Among 12 crystals of space group Im-3m, we search for one whose volume per atom is 9.64 Å³ within 2.00 Å³. The candidates are calculated one by one with PBE, using VASP. Below are the candidates together with their known mean atomic mass.

```
candidate  mean atomic mass (u)
Ru4Si3                       70
Hf3SnS4                      98
LaB6                         29
Bi                          209
AlPd4                        91
Sr4Bi                       112
LiBe4                         9
GaAs4                        74
Al4Pt                        61
In4Fe                       103
SiAs3                        63
Cs3Pr                       135
```

Earlier results for crystals of space group Im-3m show that those with a higher mean atomic mass mostly also have a larger volume per atom. We used this to guide the choice of candidates.

The first candidate is In4Fe, and its volume per atom comes out as 23.83 Å³. Since the value is too high, the next choice is SiAs3, with a lower mean atomic mass of 63 u. Its result is 19.16 Å³. The result is above the target. We therefore pick Al4Pt, whose mean atomic mass is lower at 61 u, and obtain 19.65 Å³. With Al4Pt the value went the wrong way, contrary to the rule of thumb. This shows that the mean atomic mass alone does not decide the result, and the search goes on. To bring the value down, we take LaB6, which has a lower mean atomic mass (29 u). This gives 9.60 Å³. That matches the target of 9.64 Å³, and the search stops after four runs.